For TiWO5 (Pmn2_1), the density depends on the biaxial strain in the (100) plane. The aim is a density of 5.32 g/cm³, within 0.01 g/cm³. We calculate it with PET-OMat-S in UPET. Calculations are available only at the following settings: -1.5, -0.75, 0, +0.75 and +1.5 %.

The first run, at 0 %, gives 5.45 g/cm³. So far the result is too high. It is known that stretching a crystal usually lowers its density. The search therefore moves to +1.5 %. The value there is 5.33 g/cm³. That value falls within the tolerance, and the search stops here.